Adjusting pressure in Ca3PbO (Pm-3m) until the density matches the target

Question for this entry: at which pressure does the density of Ca3PbO (Pm-3m) come to 5.260 g/cm³ (within 0.010 g/cm³)? I answer it with PET-OMAD-S runs in UPET. My runs have to be done at one of 0, 1, 2 and 3 GPa.

At 0 GPa the result is 5.167 g/cm³. The current value is too low, and pressure raises the density. That points me to 2 GPa, which came out at 5.338 g/cm³. The linear estimate from the last two runs is about 1.1 GPa. I used 1 GPa, the closest setting, and got 5.254 g/cm³. That matches 5.260 g/cm³ within tolerance. Done.